In this part we want to find which of 14 crystals of three elements has a Debye temperature of 425.39 K, within 20.00 K. The Debye temperature is calculated for one candidate at a time with PET-OMat-S in UPET.

Earlier calculations give us the volume per atom of each candidate, listed in the following table.

```
candidate,structure,volume per atom (Å³)
Pt6SiGe3,C2/m,16.20
MgSiAs2,P3m1,24.70
GeSn3O8,P-4m2,13.40
AlInAs2,R3m,26.44
Ni2CuPt,P3m1,12.56
AgAuSn2,P-3m1,24.12
Pb2TeS,R-3m,31.02
Hf2VC3,P2_1/m,11.35
ZrTa4N5,P-6m2,11.19
AlCo2Mo,Cmmm,12.54
CsBe4P3,P4/mmm,17.19
Re3SnC,Pm-3m,14.39
TiCoAs,half-Heusler,14.70
Ni3Ag2Sn2,C2/m,17.50
```

Earlier results for crystals of three elements show that those with a larger volume per atom mostly have a lower Debye temperature. We used this to guide which candidate to try. We started with Ni3Ag2Sn2, which gives 191.80 K. This is lower than we want, so we went to ZrTa4N5, whose volume per atom of 11.19 Å³ is smaller. We get 573.07 K. Following a straight line through the last two points, the target should be at a volume per atom of roughly 13.63 Å³. GeSn3O8 (13.40 Å³) is the closest remaining candidate, and it gives 419.46 K. Since this is within the tolerance of the target, we can stop here.